The question addressed here is which share of C replaced by Ge yields a lattice parameter a of 4.5136 Å for SiC (zinc blende), within 0.0600 Å. It is answered by PBEsol calculations in GPAW 26.7.0. The set of settings for which runs are possible is limited to 0, 25, 75 and 100 %.

The initial run is performed at 100 % and gives 5.5572 Å.
Since the value at the extreme setting used first was too high, the search was continued on the only remaining side, with 25 %. A value of 4.6643 Å was obtained.
The change moved the result towards the target without reaching it, so the setting is advanced further to 0 %. This gives 4.3644 Å.
The results for 0 % and 25 %, two adjacent settings, lie on either side of 4.5136 Å, and both lie outside the tolerance. 0 % gives the closest value, 4.3644 Å. A linear estimate between the two results places the target at about 12 %.